This section looks for the strain along [001] under uniaxial stress that gives ZrHf3O8 (Amm2) a band gap of 4.38 eV, allowing a tolerance of 0.01 eV. The calculations were carried out with PBE in Quantum ESPRESSO. Because the available runs cover just -1, -0.5, 0, +0.5 and +1 %, the question can only be answered to the resolution of these settings.

I started at +1 %, which gives 4.49 eV. The first run used the setting at one end of the available range, and the value it gave was too high. This meant that only the settings on one side of it were left to try, so the next run used +0.5 %, which gave 4.47 eV. The last step went the right way but not far enough, so the next run was further on, at 0 %. It gives 4.46 eV.

The change was in the right direction but too small, so a run was made further along at -0.5 %, giving 4.42 eV. A linear estimate based on the last two runs gives about -1.00 %. The nearest available setting is -1 %, and there the result is 4.38 eV. This is close enough to 4.38 eV to meet the tolerance, and so the search ended.